We sought the biaxial strain in the (001) plane at which the in-plane stress of Ta3VO10 (Amm2) reached 1.2 GPa to within 0.3 GPa, using r2SCAN calculations in the unnamed code. Runs were possible only at -1.6, -0.8, +0.8 and +1.6 %.

The search began at −1.6 %, with a result of −3.0 GPa. −0.8 % came next and gave −1.5 GPa. It was chosen because the value had been too low and more stretching needs more tensile stress. Following a straight line through the previous two runs to about +0.64 %, we ran at the nearest setting, +0.8 %, and obtained 1.4 GPa. The value was within the tolerance, which ended the search.